**Crystals that contain iron screened by band gap**

This search goes through 10 crystals that contain iron to find a band gap of 1.1 eV, within 0.1 eV. One candidate is calculated at a time, using mBJ in VASP 6.6.1. The structures were relaxed with a different method, PBEsol, before these calculations.

The known mean atomic masses of the candidates are listed below.

```
candidate          mean atomic mass (u)
AlFeBi2O6 (R3)                       60
BiFeO3 (R3c)                         63
LaScFeBiO6 (R3)                      54
MgFeF4 (Cmmm)                        26
Li2FeO4 (Cmcm)                       19
FePO3 (R3m)                          27
Cs2NaFeF6 (Fm-3m)                    46
CaMgFeH6 (F-43m)                     14
FeSe2 (Pnnm)                         71
FeTeS (Pmn2_1)                       72
```

Among crystals that contain iron, a higher mean atomic mass mostly goes with a smaller band gap, according to earlier results. The search uses this as a guide.

First comes MgFeF4, with a band gap of 3.0 eV. The result is above the target. A crystal with a higher mean atomic mass is next, FeSe2 at 71 u, and it gives 1.1 eV. This is the crystal the search was aiming for.